Calculations with GLLB-SC in GPAW were used to find the biaxial strain in its plane at which the minimum direct gap of PtSn2Se4S2 (single layer) is 2.031 eV, within 0.010 eV. The input structures are PBEsol-relaxed. The setting can only take the values 0, +0.8, +1.6 and +3.2 %.

First run, at 0 %: 1.967 eV. Too low at the extreme setting means the remaining settings are all on one side. The next run uses +0.8 % and returns 2.032 eV. The target was 2.031 eV, and this result is within the tolerance, which ends the search.